Among 13 crystals that contain palladium, which one has a maximum zone-centre phonon frequency without LO shift equal to 212.7 cm⁻¹, to within 8.0 cm⁻¹? We answer this by calculating the maximum zone-centre phonon frequency without LO shift of candidates in turn, using MACE-MPA-0 in MACE. The table below gives the mean nearest-neighbour distance of each candidate, taken from earlier calculations.

```
candidate     structure  mean nearest-neighbour distance (Å)
CuPdSn2           P-3m1                                2.695
Ti3Pd2PtGe3        Amm2                                2.567
AgPd2Sn          P4/mmm                                2.842
PdRuGe         P6_3/mmc                                2.548
NiPd2RuGe2        P-4m2                                2.457
Fe12PdPt3        I4/mmm                                2.634
Pd5PtSi3           Amm2                                2.463
Pd4PtGe           P-6m2                                2.619
Fe3Ni2Pd4Si3      P-3m1                                2.421
AgAuPd2Ge2         P3m1                                2.628
Pd2Pt2SiGe3          Pm                                2.488
Ni6PdIrSi8           Pm                                2.308
CoNiPdSi6          Imm2                                2.351
```

Previous results for crystals that contain palladium suggest that a larger mean nearest-neighbour distance generally accompanies a lower maximum zone-centre phonon frequency without LO shift. The choice of candidate is guided by this.

Take Ti3Pd2PtGe3 first. Its calculated maximum zone-centre phonon frequency without LO shift is 241.0 cm⁻¹. That is too high, so we turn to a crystal with a larger mean nearest-neighbour distance: Pd4PtGe, whose mean nearest-neighbour distance is 2.619 Å. It gives 212.4 cm⁻¹. With this result we have found the crystal sought, and the search ends.